For 12 films that contain iridium, the question is which one has a work function of 3.4 eV, give or take 0.1 eV. The work function of each candidate is calculated in turn with r2SCAN in the unnamed code. Each candidate's mean nearest-neighbour distance comes from earlier calculations and is shown in the following table.

\begin{tabular}{lrrr}
\hline
candidate & crystal structure & film & mean nearest-neighbour distance (Å) \\
\hline
IrSnSe(001) & P2\_1/c & 8.9 Å & 2.4794 \\
Ba3IrSeO5(010) & – & 12 Å, Se at the surface & 2.1909 \\
Lu4Zn2CuIr(10-10) & R-3m & 6.9 Å & 2.8064 \\
LaIrP(110) & I4\_1md & 8.7 Å & 2.5408 \\
TiIrO4(100) & Cmmm & 9.6 Å & 1.9190 \\
ZrTaIr2Si2(100) & Pmn2\_1 & 7.8 Å & 2.4488 \\
Cu2Rh3Ir(100) & – & 13 Å, Cu at the surface & 2.6165 \\
NiPd2IrGe2(010) & P2\_1/m & 7.5 Å & 2.4081 \\
IrO2(110) & Pa-3 & 8.6 Å & 1.9451 \\
Mn3Ir(0001) & – & 8 Å, Mn at the surface & 2.3509 \\
Co2Ir7Ru5Si14(110) & – & 15 Å, Co at the surface & 2.4386 \\
CoIrSi2(100) & P2\_1 & 9.2 Å & 2.2941 \\
\hline
\end{tabular}

Earlier results for films that contain iridium show that those with a larger mean nearest-neighbour distance mostly have a smaller work function. This guides the choice of candidates. For Co2Ir7Ru5Si14(110), the first candidate, the result is 4.9 eV. Too high. The search turns to Cu2Rh3Ir(100), whose mean nearest-neighbour distance of 2.6165 Å is larger, and finds 4.8 eV. Since the value is above the target, a candidate with a larger mean nearest-neighbour distance is chosen: Lu4Zn2CuIr(10-10), at 2.8064 Å. Its result is 3.4 eV. Here the search is complete. This is the crystal that matches 3.4 eV.